**Finding the share of P replaced by N that gives InP (zinc blende) the wanted mean nearest-neighbour distance**

At what share of P replaced by N does InP (zinc blende) reach a mean nearest-neighbour distance of 2.1873 Å, within 0.0200 Å? To find out, I run calculations with PBE in Quantum ESPRESSO 7.5. Runs are possible only at the following settings: 0, 25, 50, 75 and 100 %.

At 75 % the result is 2.2587 Å.

This is above the target. To see how the value responds, I run at 100 % as well and get 2.1827 Å. With this result inside the tolerance, the search is complete after two runs.